## Finding the share of Pd replaced by Au that gives SrPd2Ge2 (I4/mmm) the density we want

The question here is simple: which share of Pd replaced by Au gives SrPd2Ge2 (I4/mmm) a density of 8.586 g/cm³, to within 0.100 g/cm³? We answer it step by step with r2SCAN calculations in VASP 6.6.1. Only the following settings are available for the runs: 0, 25, 50, 75 and 100 %.

Starting at 100 %, we obtain 9.709 g/cm³. Our first run sat at one end of the range of settings, and the value it gave was too high. The only way forward is towards the other end, so we try 50 % next and obtain 8.645 g/cm³. That is close enough to the target of 8.586 g/cm³, and we can stop.